Calculations with SevenNet-0 in SevenNet are used to find the biaxial strain in the (001) plane at which CeO2 (fluorite) has a strain normal to the plane of 1.450 %, within 0.100 %. Only the settings -2, -1, +1 and +2 % are supported for runs.

The first run, at +2 %, gives -1.342 %. The current value is too low. Since a crystal that is stretched in a plane usually gets thinner across it, the next run uses -1 %, which gives 0.718 %. The linear estimate from the last two runs is about -2.1 %. The run at -2 %, the closest available setting, gives 1.454 %. This value is close enough to the target, and the search stops here.